### Tuning the refractive index at 193 nm of SrSnO3 (I4/mcm) through the pressure

Target: a refractive index at 193 nm of 2.49 for SrSnO3 (I4/mcm), within 0.01. The pressure is varied in PBEsol runs with VASP. Runs are possible only at 0, 1.5, 3 and 6 GPa.

A first run at 3 GPa yields 2.57.
Too high. One run gives no direction, so the second is at 1.5 GPa, giving 2.53.
Drawing a straight line through the last two results puts the target near 0.0 GPa. The closest available setting is 0 GPa, which gives 2.49.
That is close enough to the target of 2.49, and the search stops after three runs.

For reference, here are all runs described above, in the order they were made:

\begin{tabular}{lr}
\hline
pressure (GPa) & refractive index at 193 nm \\
\hline
3 & 2.57 \\
1.5 & 2.53 \\
0 & 2.49 \\
\hline
\end{tabular}